Adjusting pressure to reach a set lattice parameter c for MoPBr (P-6m2)

The lattice parameter c of MoPBr (P-6m2) is to be brought to 11.9169 Å (tolerance 0.0200 Å) by varying the pressure. Each run uses PBE+D3(BJ) in GPAW. Available settings for the runs: 0, 1.5, 3 and 6 GPa. No other values can be run.

First run at 1.5 GPa: 12.0697 Å. So far the value is too high. The next run uses 6 GPa, chosen because pressure usually shortens the lattice parameters. It gives 11.8719 Å. Bracket 1.5 GPa to 6 GPa. Intermediate run at 3 GPa: 11.9936 Å. Search ended without a match. The results for 3 GPa and 6 GPa, which are neighbouring settings, lie on either side of 11.9169 Å, both outside tolerance. 6 GPa is closest at 11.8719 Å. Interpolated setting for the target: about 4.9 GPa.